Here is how I searched 17 crystals of three elements for a longitudinal speed of sound of 5.11 km/s, within 0.20 km/s. The runs used PET-OMat-S in UPET, one candidate at a time.

Earlier calculations give the volume per atom for each candidate:

| candidate | structure | volume per atom (Å³) |
|---|---|---|
| FeNi4S8 | R-3m | 16.3 |
| HfPdGe | half-Heusler | 19.3 |
| Al2CoPt | Pmc2_1 | 14.0 |
| Al3CuRu2 | Cmmm | 13.4 |
| NiRu3Si8 | Pm-3m | 14.8 |
| CdCu3O4 | Pm | 12.5 |
| GaIn3Sb4 | Cm | 34.9 |
| W2MoC3 | P-6m2 | 10.5 |
| RuMoSi | half-Heusler | 16.3 |
| Ba3SrPb4 | Cm | 41.7 |
| Sn4Te3Se | P4/mmm | 31.7 |
| PdRu3Ge4 | Pm | 15.3 |
| Ni2HgSe3 | P-3m1 | 19.8 |
| GdScSi2 | Amm2 | 20.4 |
| WMo2N3 | P6_3/mmc | 10.1 |
| Ta2NbC3 | C2/m | 11.3 |
| TiWSe2 | P-3m1 | 16.9 |

Earlier results help here. For crystals of three elements, those with a larger volume per atom mostly show a lower longitudinal speed of sound. So the volume per atom guides the search.

First up was Ni2HgSe3. The result was 2.92 km/s.

The result was below the target. So I went to a smaller volume per atom and chose WMo2N3 (10.1 Å³). That gave 7.48 km/s.

A straight line through the last two results puts the target at a volume per atom of about 15.1 Å³. Of those left, PdRu3Ge4 comes nearest, at 15.3 Å³. It gave 5.28 km/s.

That matches 5.11 km/s within the tolerance. This is the one. It took three runs.